There are 12 single layers to choose from. We want one with an electron affinity of 4.56 eV, give or take 0.10 eV. Each candidate is calculated in turn with rSCAN in GPAW 26.7.0. The structures themselves were not relaxed here. That was done before, with PBEsol.

Earlier calculations supply one number per candidate: its band gap. The table gives these numbers.

| candidate | band gap (eV) |
|---|---|
| InCl3 | 4.618 |
| MnCdBr2Cl2 | 2.829 |
| PbO | 3.088 |
| Zr2SeS3 | 1.030 |
| In4BrCl3 | 2.775 |
| InBr | 2.650 |
| CdHgBr4 | 2.831 |
| CrGeTe3 | 0.518 |
| ZrHfSnSe6 | 0.906 |
| CrPS4 | 1.240 |
| Al2PBr | 0.741 |
| CoPS4 | 1.143 |

The choice follows a trend seen in earlier results for single layers. In these crystals, the electron affinity mostly falls as the band gap rises. A larger band gap usually means a smaller electron affinity.

1. First up is InBr, with an electron affinity of 2.59 eV.
2. That is too low. So the next crystal should have a smaller band gap. We pick CrGeTe3, with 0.518 eV. It gives 4.61 eV.

That matches the target of 4.56 eV. The search ends here, after two runs.